We want the strain along [11-20] under uniaxial stress that brings the band gap of ZrSiC2 (P3m1) to 1.67 eV, give or take 0.01 eV. Calculations with HSE06@PBE, run in GPAW, are used to find it. The crystal structures had been relaxed beforehand with r2SCAN. Only -1.2, 0, +1.2 and +2.4 % are on offer as run settings.

First run at 0 %: 1.57 eV. That is too low, and one run does not show which way to go, so a second run is made at +1.2 %. It gives 1.67 eV. Inside the tolerance, so no further runs are needed. Two runs in all.